The aim is a minimum direct gap of 3.19 eV for Al6GaN7 (R3m), within 0.01 eV, by changing the biaxial strain in the (0001) plane. Each setting was calculated with PBEsol, using VASP. Since the calculations can only be done at -1, -0.5, 0, +0.5 and +1 %, the question really comes down to which of these settings gets closest.

At 0 %, the starting point, the result is 3.22 eV. Too high so far. To see which way the value moves, a second run was made at -0.5 %, with the result 3.24 eV. Moving this way made things worse. Going back to the other side, at +0.5 %, gives 3.19 eV. This result is within the tolerance, which ends the search.

Below are all the runs described above, listed in the order I made them.

```
strain (%)	minimum direct gap (eV)
0	3.22
-0.5	3.24
0.5	3.19
```